Finding the biaxial strain in the (100) plane that gives IrWO6 (P4/mmm) the wanted in-plane stress

We looked for the biaxial strain in the (100) plane at which the in-plane stress of IrWO6 (P4/mmm) comes to -1.91 GPa, give or take 0.40 GPa. All runs were done with PBE in CP2K. The available runs cover -1, -0.5, +0.5 and +1 %, and nothing in between or beyond.

A first calculation at +1 % comes out at 3.90 GPa.

So far the result is too high. We know that more stretching needs more tensile stress, so the search moves to +0.5 %. That run gives 1.99 GPa.

A linear estimate from the last two runs points to about -0.52 %. We use -0.5 %, the closest setting available, and get -2.07 GPa.

This is close enough to the target of -1.91 GPa, and the search ends after three runs.